### A target effective hole mass among crystals of space group R3m

Problem: which of 10 crystals of space group R3m has an effective hole mass of 0.36 mₑ, within 0.03 mₑ? The effective hole mass is calculated with PBEsol in VASP 6.6.1, one candidate at a time. Previous calculations provide the band gap of all candidates. They are collected in the following table.

\begin{tabular}{lr}
\hline
candidate & band gap (eV) \\
\hline
Sc3GaInN5 & 1.03 \\
InGaZnO4 & 1.16 \\
ZnCd4Se2S3 & 0.52 \\
SrZrO3 & 3.46 \\
Zn2HgS3 & 0.67 \\
CuSbSeO & 0.31 \\
Tl3SbO3 & 1.15 \\
ZnCd4Te4Se & 0.39 \\
Ga3InP4 & 1.01 \\
Al2In3As2P3 & 0.66 \\
\hline
\end{tabular}

Within crystals of space group R3m, earlier results show that candidates with a larger band gap mostly have a larger effective hole mass. The next candidate is chosen accordingly.

The first candidate is ZnCd4Te4Se. Its effective hole mass comes out at 0.14 mₑ. To raise the result, Ga3InP4 is taken next, with a larger band gap of 1.01 eV. It gives 0.22 mₑ. Since the value is below the target, we move to a larger band gap and take Tl3SbO3, whose band gap is 1.15 eV. The result is 0.84 mₑ. Too high. Next is a crystal with a smaller band gap, namely Sc3GaInN5 (1.03 eV), which gives 0.58 mₑ. After four runs, the search stops here. The rule and the results so far place the band gap of the wanted crystal between 1.01 eV and 1.03 eV. No untried candidate has a band gap in that range. The closest value came from Ga3InP4, with 0.22 mₑ.